We are looking among 9 crystals that contain selenium for one with a density of 6.376 g/cm³, give or take 0.100 g/cm³. Each candidate is calculated separately with PBE in VASP.

Listed below is the known mean atomic mass for each of the candidates.

```
candidate             mean atomic mass (u)
Pd2PtSe6 (P-31m)                        98
Sn2Te3Se (R-3m)                        117
HgCdSe2 (P-4m2)                        118
CaBeSe (P6_3/mmc)                       43
BSe (wurtzite)                          45
Cd3TeSe2 (P6_3mc)                      104
Tl2Se (antifluorite)                   163
ScAsSe4 (P4/mmm)                        73
ZnBeSe (P3m1)                           51
```

Among crystals that contain selenium, a higher mean atomic mass has mostly gone with a higher density in earlier results. That guides which candidate we try.

For ScAsSe4, the first candidate, the density is 5.163 g/cm³. That is too low, so the next pick has a higher mean atomic mass: Cd3TeSe2, at 104 u. It gives 5.393 g/cm³. Since that is too low, we choose HgCdSe2, with a higher mean atomic mass of 118 u, and obtain 6.437 g/cm³. The search stops with this crystal, since it is the one we were looking for.